## Minimum direct gap among crystals that contain tin

Which of 12 crystals that contain tin has a minimum direct gap of 2.08 eV, within 0.06 eV? Candidates are calculated one by one with r2SCAN in VASP 6.6.1. Structures were relaxed beforehand with rVV10.

Available beforehand: mean atomic mass for every candidate.

| candidate | mean atomic mass (u) |
|---|---|
| GeSnSe2S2 (P3m1) | 68.9 |
| SnPbTeSe (R3m) | 133.1 |
| SnO (P4/nmm) | 67.4 |
| SnS (Pnma) | 75.4 |
| GeSnTeSe (R3m) | 99.5 |
| ZnSnO2 (P4mm) | 54.0 |
| CdSnSeS (R3m) | 85.5 |
| GeSnO4 (P-3m1) | 42.6 |
| Ge2Sn2TeSe2S (Pm) | 87.5 |
| Ge3SnTe2Se2 (Pm) | 93.7 |
| GeSnC2 (P-6m2) | 53.8 |
| GeSnS4 (P-3m1) | 53.3 |

Earlier results on crystals that contain tin show a trend: where mean atomic mass is higher, minimum direct gap is mostly smaller. Candidates are chosen with this in mind.

Run 1, SnS: 1.33 eV. Result too low. Next candidate GeSnO4, mean atomic mass 42.6 u, lower than before. Result 2.08 eV. Match found after two runs: this is the crystal that was sought.